Task: find the share of Te replaced by Se at which the density of AgSbTe2 (P4/mmm) reaches 7.090 g/cm³, within 0.020 g/cm³. Each trial is an r2SCAN calculation in VASP. Runs can only be set up at the following settings: 0, 25, 50, 75 and 100 %.

The search begins at 50 %, which gives 6.990 g/cm³.

The value is too low. One run alone does not tell the direction, so we try 75 % next and get 6.947 g/cm³.

The direction has to be reversed, so the next run is at 25 %, which yields 7.088 g/cm³.

With this, the result is within the tolerance and we stop after three runs.

The table below lists every run described above, in the order in which they were made.

| share replaced (%) | density (g/cm³) |
|---|---|
| 50 | 6.990 |
| 75 | 6.947 |
| 25 | 7.088 |